# Finding a target longitudinal speed of sound among crystals of space group P4/mmm that contain iron

Among 15 crystals of space group P4/mmm that contain iron, one with a longitudinal speed of sound of 7.63 km/s ± 0.07 km/s is to be found. PET-OMat-S calculations in UPET 0.3.1 are made for one candidate at a time. The mean atomic mass is already known for each candidate and is listed below.

```
candidate  mean atomic mass (u)
Fe4CoPt5                    126
La2AlFeO6                    46
MnFePt6                     160
FePt                        125
TiFe3                        54
TaVFe2                       86
FeRu                         78
SrLuFe2O5                    50
CrFePt2                     125
Fe3Co2Pd                     65
Mn4FeCo3                     57
FeCo2Ni                      58
BaZrFe2O6                    44
Al5Fe3                       38
Al5FeCu4                     44
```

The candidates were chosen with the help of a trend seen in earlier results for crystals of space group P4/mmm that contain iron: where the mean atomic mass is higher, the longitudinal speed of sound is mostly lower. BaZrFe2O6 is calculated first, and its longitudinal speed of sound comes out as 6.05 km/s. Since the value is too low, a lower mean atomic mass is looked for. Al5Fe3 (38 u) is chosen and gives 7.59 km/s. This crystal is therefore the one that was sought, and the search ends after two runs.